Searching crystals that contain zirconium for a chosen formation energy

The task: find, among 14 crystals that contain zirconium, a crystal whose formation energy is -1.3545 eV/atom, within 0.1000 eV/atom. Each candidate gets its own MACE-MPA-0 calculation in MACE.

We already know the mean nearest-neighbour distance of each candidate from previous calculations. The values are as follows.

| candidate | structure | mean nearest-neighbour distance (Å) |
|---|---|---|
| Zr3Sn2Pb5O15 | R3m | 2.14 |
| ZrHfPb2O6 | Imm2 | 2.12 |
| Zr2Ag | Cmmm | 3.02 |
| Zr3HfSi3Ge | Pm | 2.61 |
| ZrGe2Sn | P-4m2 | 2.68 |
| ZrHfCoNi3Si4 | P2 | 2.38 |
| Zr3CrN4 | R-3m | 2.22 |
| Zr2Sn3O10 | Cmmm | 2.10 |
| ZrNb2H4 | I4_1/a | 1.99 |
| Zr3Hf | P6_3/mmc | 3.17 |
| Zr3HfSe8 | C222 | 2.67 |
| ZrS2 | Pca2_1 | 2.53 |
| Zr2Ag | Fd-3m | 2.87 |
| ZrHfTi2Si4 | Pm | 2.52 |

Earlier results on crystals that contain zirconium point to a trend: where the mean nearest-neighbour distance is larger, the formation energy is mostly higher. This trend guides the choice. We start with ZrGe2Sn, whose formation energy comes out at 0.2810 eV/atom. Too high. A smaller mean nearest-neighbour distance should help, so we try Zr2Sn3O10 (2.10 Å) and get -2.4566 eV/atom. A linear estimate from the last two results points to a mean nearest-neighbour distance of about 2.33 Å. We take ZrHfCoNi3Si4, at 2.38 Å the closest remaining candidate, and obtain -0.7923 eV/atom. Linear estimate: a mean nearest-neighbour distance of about 2.29 Å. Among the remaining crystals, Zr3CrN4 (2.22 Å) comes nearest, and its result is -1.3747 eV/atom. This is the crystal we are looking for, so the search stops here.